Finding a chosen maximum gap near the Fermi level among point defects in crystals that contain aluminium

Here the question is which of 10 point defects in crystals that contain aluminium gives a maximum gap near the Fermi level of 1.2 eV. A deviation of 0.1 eV is allowed. The maximum gap near the Fermi level is calculated candidate by candidate, using PBEsol in VASP 6.6.1. Each candidate's distance to the site's neighbours comes from an earlier calculation. The table gathers these values.

```
candidate   crystal structure                                                             defect  mean distance to neighbours (Å)
ScAlO3                    R32                                         Zn-doped, cell of 40 atoms                            2.097
Al3GaO6                    R3                                         Er-doped, cell of 40 atoms                            2.190
Al2Ga3N5                   Cm                                                              10% O                            2.002
AlGaInSb3                Imm2                                                           6.67% Ge                            2.534
Al2CdS4                   I-4                                                             25% Si                            2.143
Al5GaAs2P4                 Cm                                         Ge-doped, cell of 36 atoms                            2.428
AlGa2N3                  Immm                                                            6.67% C                            2.088
Al2In3AsP4                 Cm                                         Zn-doped, cell of 30 atoms                            2.385
AlInO3                    R32                                          S-doped, cell of 40 atoms                            2.279
AlBN2                   P-4m2  Si-doped, −1% biaxial strain in the (001) plane, cell of 32 atoms                            1.748
```

Among point defects in crystals that contain aluminium, a larger distance to the site's neighbours mostly goes with a smaller maximum gap near the Fermi level. Earlier results show this. We use it to pick the next candidate.

The first candidate is Si-doped AlBN2. Its maximum gap near the Fermi level comes out at 3.0 eV. The result is above the target. A crystal with a larger distance to the site's neighbours is needed. Zn-doped ScAlO3 has a distance to the site's neighbours of 2.097 Å, and it gives 4.2 eV. The result for Zn-doped ScAlO3 moved away from the target. This goes against the rule of thumb. So the distance to the site's neighbours is not all that counts. The search goes on. To bring the value down, a candidate with a larger distance to the site's neighbours is taken: AlGaInSb3 with 6.67% Ge, at 2.534 Å. The result is 0.2 eV. The last two results define a straight line. That line meets the target at a distance to the site's neighbours near 2.425 Å. So Ge-doped Al5GaAs2P4 is next, at 2.428 Å. It yields 1.2 eV. The value lies within the tolerance. The crystal we wanted has been found.